Crystals of three elements: screening by effective hole mass

The aim is to find which of 11 crystals of three elements has an effective hole mass of 0.280 mₑ, within 0.060 mₑ. The effective hole mass is calculated for one candidate at a time with r2SCAN in VASP. Earlier calculations give the following values of band gap for the candidates.

```
candidate	structure	band gap (eV)
Li4HgP2	R-3m	0.81
Mg6ZnO7	I4/mmm	3.60
VAgO3	Fd-3m	0.91
Ga2AsP	R3m	1.45
TaRuP	half-Heusler	0.77
Te6Br2O11	Cmcm	3.00
MgGa2O4	Imma	3.43
CaCO3	R-3c	5.73
YSbO4	I4_1/amd	3.09
Li4Br3Cl	Pm-3m	6.29
Al3AsP2	Cm	2.16
```

In selecting candidates, use was made of the observation that crystals of three elements with a larger band gap mostly have a larger effective hole mass, according to earlier results.

MgGa2O4 is calculated first and gives 0.953 mₑ.

Since the result is too high, Al3AsP2 is chosen next for its smaller band gap of 2.16 eV. Its calculated value is 0.423 mₑ.

A linear estimate from the last two results places the target near a band gap of 1.82 eV. The closest remaining candidate is Ga2AsP (1.45 eV), which gives 0.175 mₑ.

The search ended without a result. On the evidence of the computed values and the rule that guided the selection, the sought crystal would have a band gap between 1.45 eV and 2.16 eV, but none of the remaining untried candidates falls within that range. The closest value obtained was that of Ga2AsP, at 0.175 mₑ.